Finding the biaxial strain in the (0001) plane that gives NbAl10W (P312) a chosen in-plane stress

Here the biaxial strain in the (0001) plane serves as the setting to be tuned. The goal is an in-plane stress of −4.2 GPa for NbAl10W (P312), within 0.4 GPa, as calculated with PBEsol in VASP. The search is restricted to -1.5, -0.75, +0.75 and +1.5 %, since runs are possible at these settings alone.

At +0.75 %, the result is 1.9 GPa. The value obtained so far was too high. It is known that more stretching needs more tensile stress. The next run therefore used −0.75 %, on the side this points to. It gave −2.0 GPa. A straight line through the last two runs reaches the target at about −1.60 %. The nearest available setting is −1.5 %, which gives −4.3 GPa. This result lies within the tolerance, so the search ends here.